Biaxial strain in the (0001) plane needed for a given mean nearest-neighbour distance of SnSe2 (CdI2 type)

This search looks for the biaxial strain in the (0001) plane at which SnSe2 (CdI2 type) has a mean nearest-neighbour distance of 2.716 Å, within 0.001 Å. Each run uses PBE+D3(BJ) in VASP. Runs are available only at -1.5, -1, -0.5 and 0 %.

At 0 %, the first run gives 2.731 Å. The last result was too high. The next setting was chosen on the side indicated by a known effect. That effect is that stretching a crystal usually moves its atoms apart. With -0.5 %, the value is 2.726 Å. The last two runs, joined by a straight line, point to about -1.50 %. The next run is at -1.5 %, the nearest setting. It gives 2.716 Å. The target of 2.716 Å is reached within the tolerance. The search ends here after three runs.

The following table gives every run from the text above. The rows follow the order of the runs.

<table>
<tr><th>strain (%)</th><th>mean nearest-neighbour distance (Å)</th></tr>
<tr><td>0</td><td>2.731</td></tr>
<tr><td>-0.5</td><td>2.726</td></tr>
<tr><td>-1.5</td><td>2.716</td></tr>
</table>